Selecting among films that contain magnesium by surface energy

The aim is to find, among 13 films that contain magnesium, one whose surface energy equals 1.8 J/m² within 0.1 J/m². Candidates are calculated one at a time with PBEsol, using Quantum ESPRESSO. Earlier calculations give the mean nearest-neighbour distance for every candidate, as listed in the following table.

| candidate | crystal structure | film | mean nearest-neighbour distance (Å) |
|---|---|---|---|
| MgZnO2(10-10) | R-3m | 4.3 Å | 1.89 |
| LiMgSn(110) | half-Heusler | 4.5 Å | 2.83 |
| Li2MgPb(0001) | P6_3/mmc | 13.0 Å | 2.83 |
| LiMgN(001) | Pnma | 5.0 Å | 1.97 |
| MgGaAu2(10-10) | P6_3/mmc | 3.8 Å | 2.66 |
| MgPbSeS(11-20) | R3m | 8.0 Å | 2.55 |
| SrMg2Bi2(11-20) | P-3m1 | 9.6 Å | 2.98 |
| MgZn2CdO4(010) | Amm2 | 11.8 Å | 1.94 |
| Mg2CdO3(010) | Immm | 8.9 Å | 2.14 |
| MgGeN2(010) | Pna2_1 | 16.6 Å | 1.89 |
| MgO(001) | rock salt | 6.3 Å | 2.10 |
| MgZn2Cd2Te5(010) | Imm2 | 8.9 Å | 2.67 |
| MgCuP(100) | Pnma | 6.5 Å | 2.39 |

For films that contain magnesium, earlier results indicate that the surface energy is mostly lower where the mean nearest-neighbour distance is larger. This trend guides the search. We start with SrMg2Bi2(11-20), which gives 0.6 J/m². To raise the result, we select MgCuP(100), with a smaller mean nearest-neighbour distance of 2.39 Å. Its value is 1.0 J/m². Being below the target, the result calls for a smaller mean nearest-neighbour distance. The next candidate, LiMgN(001) at 1.97 Å, gives 1.9 J/m². It is the crystal that was looked for, and the search ends here.